**A crystal with a target bulk modulus from a set of crystals of space group Pm-3m**

Target: a bulk modulus of 46.1 GPa, within 5.0 GPa, among 10 crystals of space group Pm-3m. Each candidate is calculated in turn with PBEsol in VASP.

From earlier calculations, the candidates have the following mean nearest-neighbour distances.

```
candidate  mean nearest-neighbour distance (Å)
Lu3TiN4                                  2.294
Ca3VSe4                                  2.859
Al3NiN                                   2.103
RbK3H4                                   2.849
Sc4BiSb3                                 2.922
Sr3PN                                    2.715
K4Br3F                                   3.186
Ba4SO3                                   2.885
Ca3CdO4                                  2.377
Mg4Te3S                                  2.879
```

In crystals of space group Pm-3m, earlier results link a larger mean nearest-neighbour distance mostly to a lower bulk modulus. This trend guides which candidate comes next. We start with Lu3TiN4, which gives 205.8 GPa. Too high, so we move to a larger mean nearest-neighbour distance: Sc4BiSb3, with 2.922 Å, gives 69.8 GPa. This is too high, so a crystal with a larger mean nearest-neighbour distance is next: K4Br3F, at 3.186 Å. It gives 16.9 GPa. Search outcome: none found. The rule guiding the search, together with the values obtained so far, points to a mean nearest-neighbour distance from 2.922 Å to 3.186 Å. None of the remaining candidates lies in this interval. The nearest value, 69.8 GPa, was obtained for Sc4BiSb3.